Which of 9 crystals that contain chlorine has a Young's modulus of 35.9 GPa, within 2.0 GPa? The Young's modulus is calculated for one candidate at a time with PET-MAD-S 1.6 in UPET 0.3.1.

Known values of mean nearest-neighbour distance, from earlier calculations, are collected in the table below for all candidates.

```
candidate	structure	mean nearest-neighbour distance (Å)
K6CdCl8	Fm-3m	2.9068
Na2InBr2Cl	P3m1	2.9710
Rb4PCl	P-6m2	3.3569
Sc2PBrCl2	P4/mmm	2.5579
Tl2BrCl	R-3m	3.2529
CsHgCl3	cubic perovskite	2.8843
Ca3PCl3	Pm-3m	2.8431
Ca2PCl	P3m1	2.8046
K2MgCl2F2	I4/mmm	2.2451
```

Since earlier results for crystals that contain chlorine show a lower Young's modulus mostly where the mean nearest-neighbour distance is larger, the candidates are chosen with this in mind.

First comes Na2InBr2Cl, whose Young's modulus comes out as 27.3 GPa. Since the result is too low, the next candidate has a smaller mean nearest-neighbour distance. CsHgCl3, with 2.8843 Å, gives 36.3 GPa. With this crystal found, the search is complete after two runs.